### Search over pressure for the lattice parameter a of Re2Mo2Se7S (P3m1)

Calculations with rev-vdW-DF2 in Quantum ESPRESSO 7.5 determine the pressure at which the lattice parameter a of Re2Mo2Se7S (P3m1) comes to 3.24 Å, within 0.01 Å. Runs are available only at 0, 2, 4 and 6 GPa.

The search starts at 0 GPa, which gives 3.27 Å. It is known that pressure usually shortens the lattice parameters. The value so far being too high, 4 GPa was chosen next and gave 3.21 Å.

A linear estimate from the last two results puts the target near 2.0 GPa. The closest setting is 2 GPa, which gives 3.24 Å. This meets the target of 3.24 Å within the tolerance, and the search stops after three runs.